Among 13 crystals with the zinc-blende structure, a band gap of 2.640 eV, within 0.100 eV, is sought. Each candidate is calculated in turn with GLLB-SC in GPAW. The crystal structures had been relaxed with PBEsol before these calculations.

The following table gives the known mean atomic mass of each candidate.

| candidate | mean atomic mass (u) |
|---|---|
| GaN | 41.9 |
| GaP | 50.3 |
| SnC | 65.4 |
| BeS | 20.5 |
| BSb | 66.3 |
| CuCl | 49.5 |
| BeSe | 44.0 |
| ZrC | 51.6 |
| ZnSe | 72.2 |
| MgS | 28.2 |
| SiC | 20.0 |
| CdSe | 95.7 |
| AlSb | 74.4 |

Among crystals with the zinc-blende structure, those with a higher mean atomic mass have mostly had a smaller band gap in earlier results, and the search uses this.

SnC is calculated first and gives 1.212 eV. The value lies below the target, so GaN is chosen for its lower mean atomic mass, 41.9 u. It yields 2.996 eV. Following a linear estimate, the target should lie at a mean atomic mass of about 46.6 u. No remaining crystal is closer to this than BeSe, at 44.0 u. Its result is 4.179 eV. The rule of thumb fails for BeSe, whose result lies further from the target. The mean atomic mass is not the only factor. Since the value is too high, GaP is calculated next for its higher mean atomic mass of 50.3 u. The result is 2.516 eV. Drawing a straight line through the two most recent results points to a mean atomic mass of roughly 49.8 u. Among the candidates left, CuCl lies closest, at 49.5 u, and its calculation returned 2.580 eV. This is within the tolerance, and the search stops at this crystal after five runs.